At which biaxial strain in the (001) plane does the Fermi velocity of MoSiC (I4mm) equal 4.196 ×10⁵ m/s, within 0.020 ×10⁵ m/s? The question is answered by rSCAN calculations in VASP. The structures used here had been relaxed previously with a separate method, r2SCAN. The admissible settings for a run are limited to 0, +1, +2 and +3 %.

The first run, at 0 %, gives 4.665 ×10⁵ m/s. At the limit of the range the value obtained was higher than required. The search therefore moves inward to +2 %, for which the calculation gives 4.311 ×10⁵ m/s.

A straight line through the last two runs reaches the target at about +2.6 %. The nearest available setting, +3 %, gives 4.185 ×10⁵ m/s. This satisfies the tolerance. In total the search comprised three runs.

The table below lists each run in the sequence in which it was performed.

```
strain (%)	mean Fermi velocity (×10⁵ m/s)
0	4.665
2	4.311
3	4.185
```